Target volume per atom of Y2O3 (R-3c) and the share of Y replaced by Lu that yields it

The aim is to find the share of Y replaced by Lu that brings the volume per atom of Y2O3 (R-3c) to 13.449 Å³, within 0.040 Å³. We answer this with PBEsol in the unnamed plane-wave code. The available settings are limited to 0, 25, 75 and 100 %.

The first run, at 75 %, gives 13.625 Å³.
This is too high, and a single run does not show which way to go, so we add a run at 100 %. It gives 13.422 Å³.
This value is within the tolerance, which ends the search.